This section describes a search among 11 films that contain magnesium for an electron affinity of 2.13 eV, within a tolerance of 0.09 eV. Each candidate was calculated in turn with PBEsol as implemented in Quantum ESPRESSO.

The table below gives the band gap for each candidate, as obtained in earlier calculations.

| candidate | crystal structure | film | band gap (eV) |
|---|---|---|---|
| MgHg4Te5(100) | I-4m2 | 6.9 Å | 0.7 |
| NaMgF3(001) | Pnma | 10.7 Å | 5.9 |
| MgZnCd2S4(11-20) | P3m1 | 6.0 Å | 2.4 |
| MgZn3O4(100) | Imm2 | 5.2 Å | 1.4 |
| MgSb2(010) | P2_1/m | 8.1 Å | 0.2 |
| CaMgTe2(110) | – | 9 Å, Mg at the surface | 0.9 |
| Mg2Zn2CdS5(11-20) | R3m | 7.9 Å | 2.5 |
| MgBeO2(11-20) | P3m1 | 4.5 Å | 3.4 |
| MgGeO3(001) | Pnma | 9.9 Å | 2.0 |
| MgZnGe3O8(100) | – | 10 Å, Zn at the surface | 3.1 |
| Mg3H2Cl2F2(100) | – | 7 Å, F at the surface | 4.6 |

In earlier results for films that contain magnesium, the band gap and the electron affinity mostly move in opposite directions, so that a larger band gap goes with a smaller electron affinity. We use this to pick candidates. A first calculation for MgZnCd2S4(11-20) gives 3.73 eV. This is above the target, so we turned to Mg3H2Cl2F2(100), whose band gap of 4.6 eV is larger. Its result is 2.02 eV. This is below the target, so we turned to MgBeO2(11-20), whose band gap of 3.4 eV is smaller. Its result is 2.13 eV. This crystal satisfies the target of 2.13 eV, which ends the search.